Selecting from films with (100) faces a crystal with a wanted ionisation energy

Among 11 films with (100) faces, we seek an ionisation energy of 5.416 eV, within 0.050 eV. Each trial is one HSE06@PBE calculation in GPAW. The structures had been relaxed beforehand with a different method, PBEsol. Start from band gap, known for each candidate from earlier calculations.

```
candidate,crystal structure,film,band gap (eV)
Al2InAs2P(100),I-4m2,6.1 Å,0.741
Si5Sn(100),I-4m2,"4.0 Å, H-capped",2.235
SrZnNF(100),P4/nmm,7.3 Å,2.103
BiSbSe3(100),Pnma,11.6 Å,1.408
MgCd2Se3(100),I-4m2,6.4 Å,2.599
Al3Sb2P(100),Imm2,4.2 Å,2.300
Ga2O3(100),C2/m,17.9 Å,3.981
Ga3As2P(100),Imm2,3.9 Å,2.322
InAlN2(100),Pna2_1,14.3 Å,2.143
Si2Ge3Sn(100),I-4m2,"8.1 Å, H-capped",1.490
Ga3AsP2(100),Imm2,5.8 Å,0.934
```

For films with (100) faces, earlier results show that those with a larger band gap mostly have a higher ionisation energy, so the choice follows band gap.

1. The search begins with MgCd2Se3(100), giving 6.292 eV.
2. The result is above the target, so we move to a smaller band gap and take Si2Ge3Sn(100), at 1.490 eV. Result: 4.695 eV.
3. A linear estimate places the target at about 1.991 eV in band gap. Of the remaining crystals, SrZnNF(100) (2.103 eV) is nearest. Result: 5.417 eV.

This crystal meets the tolerance and ends the search.